Calculations (r2SCAN, VASP 6.6.1) are used to find at which biaxial strain in the (0001) plane the density of TiMn2 (P6_3/mmc) equals 7.11 g/cm³, to within 0.01 g/cm³. Only the settings -2.25, -1.5, -0.75 and 0 % are available for calculation.

The first run is made at −2.25 %. Result: 7.21 g/cm³. Because stretching a crystal usually lowers its density, and the value obtained so far is too high, the search was moved to −0.75 %. This run gave 7.11 g/cm³. This is within the tolerance, and the search ends.